At which strain along the line at right angles to a shortest lattice vector under uniaxial stress does the minimum direct gap of W2Te3Se (single layer) reach 1.527 eV? We allow a tolerance of 0.007 eV and find the answer with HSE06@PBE calculations in GPAW. Before these calculations, the crystal structures had been relaxed with PBE. We cannot choose any setting we like here. The only ones we can run are 0, +0.75, +1.5 and +3 %.

As a starting point we choose 0 %, and the calculation gives 1.677 eV.

With +0.75 %, the next run gives 1.640 eV. We chose this setting because the first run, made at one end of the range, gave a value that was too high, which leaves only the settings on one side.

A straight line through the last two runs reaches the target at about +3.04 %. The nearest setting available is +3 %, and it gives 1.531 eV.

This is close enough to the target of 1.527 eV, so the search ends after three runs.